We sought, among 13 crystals of space group Pmm2, a crystal with a volume per atom of 14.198 Å³ to within 0.600 Å³. Candidates were calculated one after another with PBEsol using VASP. The candidates and their previously known mean atomic mass are as follows.

```
candidate,mean atomic mass (u)
TaNbS5,62
Sr2ZrHfO6,54
Co3RhRu4,85
In4BiSb3,129
FeNiPt2,126
HfTi2GeO8,40
Ga4SbAs2P,73
TaInSeS,102
Ba3Sn4PbO12,64
AlIn5As4P2,80
Zr2SiGeO8,34
In2NiAu4Sn,149
V2GeSnH2,49
```

Earlier results for crystals of space group Pmm2 show that those with a higher mean atomic mass mostly have a larger volume per atom. This trend was used to guide the choice among the candidates.

For TaNbS5, the first candidate, the calculation yields 26.774 Å³. As the result exceeds the target, we turned to a crystal with a lower mean atomic mass, namely Zr2SiGeO8 (34 u), which yields 10.360 Å³. A straight line through the two most recent results meets the target at a mean atomic mass near 41 u. The nearest remaining candidate, HfTi2GeO8 with 40 u, gives 11.820 Å³. Since the result is too low, V2GeSnH2, whose mean atomic mass is higher at 49 u, was calculated next, giving 11.328 Å³. The outcome for V2GeSnH2 does not follow the rule of thumb, suggesting that the mean atomic mass accounts for only part of the variation. To raise the result, we selected a crystal with a higher mean atomic mass: Sr2ZrHfO6, at 54 u. Its calculation yields 13.975 Å³. This agrees with the target of 14.198 Å³ within the tolerance, so this crystal is the one sought, identified after five runs.